Locating a crystal with a set density among crystals that contain cadmium

Which of 11 crystals that contain cadmium has a density of 5.832 g/cm³, within 0.100 g/cm³? Candidates are run in turn with PET-OMAD-S in UPET.

Candidates and their known mean atomic masses:

```
candidate          mean atomic mass (u)
NaCd4As3 (R-3m)                    87.2
MgBeCdS3 (P3m1)                    40.3
MgCd2SeS2 (P3m1)                   65.4
Zn2CdHgTe4 (P3m1)                 119.3
MgZn3Cd3Se7 (R3m)                  79.3
ScCdSbS4 (I-4)                     58.2
SrZnCdAs2 (P3m1)                   83.1
Cd4TeSe3 (Cm)                     101.8
LiLaCdSb2 (Pmmm)                  100.4
MgCd4SeS4 (I-4m2)                  68.1
MgCdHgS3 (P3m1)                    72.2
```

The choice of candidates follows a trend seen earlier for crystals that contain cadmium. Where the mean atomic mass is higher, the density is mostly higher as well.

Run 1: MgCd2SeS2, 4.319 g/cm³. Since the result is below target, LiLaCdSb2 is chosen for its higher mean atomic mass of 100.4 u. It gives 6.557 g/cm³. Linear estimate from the last two points: mean atomic mass about 89.1 u. The closest remaining candidate is NaCd4As3, at 87.2 u, which yields 6.052 g/cm³. A straight line through the two latest points meets the target near a mean atomic mass of 81.4 u, so SrZnCdAs2 (83.1 u) is chosen. Result: 5.854 g/cm³. The value agrees with 5.832 g/cm³ within tolerance, which identifies this crystal as the one being searched for.